The question addressed here is at which biaxial strain in the (001) plane the density of Ga2In2Te3Se (Fmm2) reaches 5.78 g/cm³, within 0.01 g/cm³, and it is answered by PBE calculations in VASP. Calculations are available only at -1.2, 0, +1.2 and +2.4 %, so the answer can be given only in terms of these settings.

The search begins at +1.2 %, where the calculation yields 5.60 g/cm³.

The value obtained so far is too low, and since stretching a crystal usually lowers its density, the next run was placed at 0 %, which gave 5.69 g/cm³.

A linear estimate based on the last two runs puts the target near -1.2 %. Since the closest setting available is -1.2 %, the run is made there, with a result of 5.78 g/cm³.

With this value inside the tolerance, the search is complete, having taken three runs in total.